# Search over strain along [110] under uniaxial stress for a chosen mean nearest-neighbour distance of Cs2TeCl6 (Fm-3m)

Target: a mean nearest-neighbour distance of 2.792 Å for Cs2TeCl6 (Fm-3m), within 0.001 Å. Setting varied: strain along [110] under uniaxial stress. Each run is calculated with PBEsol in the unnamed code. The set of permitted settings is limited to -1.5, -1, -0.5 and 0 %.

The initial run is made at 0 % and gives 2.800 Å. The current value is too high. Since stretching a crystal usually moves its atoms apart, the next run uses −0.5 %, which gives 2.796 Å. A straight line through the last two runs reaches the target at about −1.00 %. The nearest available setting is −1 %, which gives 2.792 Å. This is within the tolerance of the target, and the search ends after three runs.